# Selecting one of the crystals that contain aluminium by formation energy

This section searches 14 crystals that contain aluminium for one with a formation energy of -3.06 eV/atom within 0.06 eV/atom. Each candidate's formation energy is calculated in turn with PBE, using the unnamed code. Earlier calculations give the following values of volume per atom for the candidates.

<table>
<tr><th>candidate</th><th>structure</th><th>volume per atom (Å³)</th></tr>
<tr><td>Al8Ni2CuAgPt4</td><td>Imm2</td><td>14.14</td></tr>
<tr><td>TiTaAlC</td><td>P6_3mc</td><td>14.17</td></tr>
<tr><td>ScAl3O6</td><td>R3</td><td>9.47</td></tr>
<tr><td>AlCuAg</td><td>I4mm</td><td>14.79</td></tr>
<tr><td>Ta3Al2W3C4</td><td>P-3m1</td><td>12.95</td></tr>
<tr><td>ScAl3Ga2N6</td><td>Cm</td><td>11.64</td></tr>
<tr><td>AlCu3</td><td>Pmmn</td><td>12.50</td></tr>
<tr><td>AlWN2</td><td>Cm</td><td>9.64</td></tr>
<tr><td>NbAlCo2</td><td>P4/mmm</td><td>12.88</td></tr>
<tr><td>Al2GaSb2As</td><td>Imm2</td><td>27.84</td></tr>
<tr><td>YSc2AlN4</td><td>R3m</td><td>11.53</td></tr>
<tr><td>Al7As6P</td><td>R3m</td><td>23.10</td></tr>
<tr><td>AlInSbAs</td><td>P3m1</td><td>29.80</td></tr>
<tr><td>AlIn3P2N2</td><td>Imm2</td><td>19.64</td></tr>
</table>

The choice is guided by earlier results for crystals that contain aluminium, in which a larger volume per atom usually accompanies a higher formation energy. The first candidate is AlInSbAs, whose formation energy comes out at -0.22 eV/atom. This is too high, so a crystal with a smaller volume per atom comes next: ScAl3O6, whose volume per atom is 9.47 Å³. It gives -3.07 eV/atom. This crystal is therefore the one being looked for.